## Finding the pressure that gives CsI (CsCl type) a target lattice parameter a

This section finds the pressure that gives CsI (CsCl type) a lattice parameter a of 4.423 Å. The tolerance is 0.020 Å. SCAN calculations in GPAW are used. Calculations can be done at 0, 2, 4 and 8 GPa only.

First run: 0 GPa, giving 4.601 Å.

The current result is too high. It is known that pressure usually shortens the lattice parameters. This points to 2 GPa, which gives 4.424 Å. That is close enough to 4.423 Å. No further runs are needed.